Picking a crystal by electron affinity from among films with (10-10) faces

Let's find a crystal among 10 films with (10-10) faces whose electron affinity is 2.80 eV, within 0.10 eV. We run GPAW with PBE0@PBE on one candidate at a time. Before any of this, the structures had already been relaxed with PBEsol.

Earlier calculations give us the band gap of every candidate, as listed here:

| candidate | crystal structure | film | band gap (eV) |
|---|---|---|---|
| Ga2SbAs(10-10) | – | 8 Å, As at the surface | 1.9 |
| BN(10-10) | – | 9 Å, B at the surface | 6.0 |
| Ga2InN3(10-10) | – | 8 Å, In at the surface | 1.9 |
| Ga3AsP2(10-10) | – | 10 Å, As at the surface | 2.3 |
| Sr2MgH6(10-10) | P-3m1 | 4.7 Å | 2.6 |
| ZnS(10-10) | wurtzite | 9.8 Å | 4.3 |
| YF3(10-10) | P-3m1 | 6.8 Å | 10.1 |
| NaSrAs(10-10) | P-62m | 13.5 Å | 1.7 |
| AlSb(10-10) | wurtzite | 15.0 Å | 2.2 |
| BeO(10-10) | wurtzite | 4.7 Å | 7.8 |

Among films with (10-10) faces, earlier results show that a larger band gap mostly comes with a smaller electron affinity. This guides which candidate we try next. We begin with Sr2MgH6(10-10). The calculation gives 0.82 eV. With the value below the target, Ga2SbAs(10-10) is tried next for its smaller band gap of 1.9 eV. The result is 3.83 eV. Linearly, the last two results point to a band gap near 2.1 eV. The closest candidate still open is AlSb(10-10) at 2.2 eV, which gives 3.30 eV. The result exceeds the target, so a larger band gap is needed. Ga3AsP2(10-10) has 2.3 eV and gives 3.16 eV. Here is where the search stops. The rule that guided us, together with everything computed so far, puts the band gap we need somewhere between 2.3 eV and 2.6 eV, and none of the remaining candidates lies in that range. The nearest result came from Ga3AsP2(10-10), with 3.16 eV, compared with the target of 2.80 eV.